**Exercise: screening films with (11-20) faces that contain sulfur for a chosen electron affinity**

Which of 14 films with (11-20) faces that contain sulfur has an electron affinity of 3.887 eV, within 0.090 eV? I calculate the electron affinity with PBE0@PBE in GPAW, one candidate at a time. Before these calculations, I relaxed the crystal structures with a different method, PBE. Earlier calculations give the band gap for each candidate, as listed here.

```
candidate,crystal structure,film,band gap (eV)
CdHgS2(11-20),R3m,10.5 Å,2.42
NaYS2(11-20),R-3m,4.0 Å,4.89
MgZnSeS(11-20),P3m1,10.1 Å,4.15
La2SO2(11-20),P-3m1,10.2 Å,4.39
CdZnS2(11-20),R3m,4.0 Å,4.15
Zn3CdSe2S2(11-20),P3m1,10.0 Å,3.31
Zn3TeSeS(11-20),P3m1,6.1 Å,3.52
SrCaTeS(11-20),R3m,8.8 Å,3.49
MgPbSeS(11-20),R3m,4.0 Å,4.02
Cd2TeS(11-20),R3m,8.9 Å,2.75
Mg3TeSeS(11-20),P3m1,4.3 Å,4.49
Pb2SeS(11-20),R-3m,10.8 Å,1.24
SnPbSeS(11-20),R3m,8.5 Å,2.19
CdPbSeS(11-20),R3m,8.5 Å,3.18
```

Among films with (11-20) faces that contain sulfur, earlier results show that a larger band gap mostly comes with a smaller electron affinity. So I use the band gap to decide which candidate to try. My first calculation is for SrCaTeS(11-20), which gives 1.804 eV. Too low. The next candidate should have a smaller band gap, so I pick Pb2SeS(11-20) (1.24 eV), which gives 3.934 eV. So this crystal is the one I wanted, and I stop here.